A search among crystals that contain tellurium for a chosen band gap

I searched 13 crystals that contain tellurium for a band gap of 1.4 eV, allowing 0.1 eV. The calculations were made with PBE in VASP 6.6.1, one candidate after another.

For each candidate, the formation energy has been calculated previously and is given in the following table.

| candidate | formation energy (eV/atom) |
|---|---|
| TiSnTe4 (Imma) | −0.3725 |
| Zn4CdTe5 (I-4m2) | −0.4535 |
| Cd3Pb3Te4Se2 (P3m1) | −0.3664 |
| Hg4Te2SeS (R3m) | −0.1368 |
| HgPbTe2 (R-3m) | −0.1772 |
| GeBiSbTe4 (C2/m) | −0.0017 |
| MgZn2CdTe4 (Cm) | −0.5549 |
| Zn3Cd3Te4Se2 (P3m1) | −0.4905 |
| MgCdTe2 (Cm) | −0.6629 |
| Sn6TeSe3S2 (Cm) | −0.3507 |
| Li3TaTe4O12 (P1) | −1.5989 |
| Ni2SbTe2 (P6_3/mmc) | −0.2712 |
| Sb4Te5Se (Cm) | −0.1436 |

The search was guided by a trend seen in earlier results for crystals that contain tellurium, namely that a higher formation energy mostly comes with a smaller band gap.

Starting with MgZn2CdTe4, I obtained a band gap of 1.1 eV.

Since this falls short of the target, I turned to a crystal with a lower formation energy, namely MgCdTe2 (−0.6629 eV/atom), and obtained 1.4 eV.

This is the crystal sought. The search took two runs in total.